For SrHfO3 (cubic perovskite), the share of Sr replaced by Ba giving a lattice parameter a of 4.181 Å within 0.002 Å is sought through PBE calculations in VASP. Runs are available at 0, 25, 50 and 75 % and at no intermediate values.

We start at 50 % and obtain 4.166 Å.
This is too low, and one run does not indicate the direction, so a second run at 0 % follows. It gives 4.138 Å.
From a straight line through the two latest results, the target lies near 77 %. We use 75 %, the closest setting, and obtain 4.180 Å.
This lies within the tolerance of the target, so the search ends after three runs.